Here we search among 11 crystals of space group I-4 for a band gap of 2.585 eV. A result within 0.100 eV counts as a match. We calculate the candidates one after another with LDA in SIESTA. Here are the candidates together with their mean nearest-neighbour distances, taken from earlier calculations.

```
candidate,mean nearest-neighbour distance (Å)
BaCdW2O8,1.9099
ZnAlCdAgS4,2.3238
In2AgAuS4,2.4721
ZnIn2Te4,2.6745
Ca2WMoO8,1.8853
AlGaCu2Se4,2.3991
Mg2SiGeAs4,2.4281
Ga2HgSe4,2.4589
Na2SbPN4,1.8839
ZnAl2Se4,2.4080
MgCdGe2As4,2.4833
```

Among crystals of space group I-4, a larger mean nearest-neighbour distance mostly goes together with a smaller band gap, as earlier results show. This gives us a useful hint for choosing the next candidate.

First we take In2AgAuS4, for which the band gap is 0.000 eV.

Too low. So the next pick has a smaller mean nearest-neighbour distance. Na2SbPN4, with 1.8839 Å, gives 2.524 eV.

That is within the tolerance, which means we have found the crystal we wanted.